## Biaxial strain in the (11-20) plane and the minimum direct gap of AlIn2P3 (P3m1)

Search for the biaxial strain in the (11-20) plane that brings the minimum direct gap of AlIn2P3 (P3m1) to 1.866 eV, within 0.020 eV. The values are calculated with GLLB-SC in GPAW 26.7.0. The crystal structures were relaxed beforehand with a different method, PBE. The set of possible settings is fixed. It consists of -1, 0, +1 and +2 %.

At 0 %, the first run gives 2.072 eV. This is too high. One run does not show the direction. A second run at +2 % gives 1.641 eV. A straight line through the last two runs reaches the target at about +1.0 %. The nearest available setting is +1 %. It gives 1.862 eV. The target was 1.866 eV. This result is within the tolerance, so the search ends.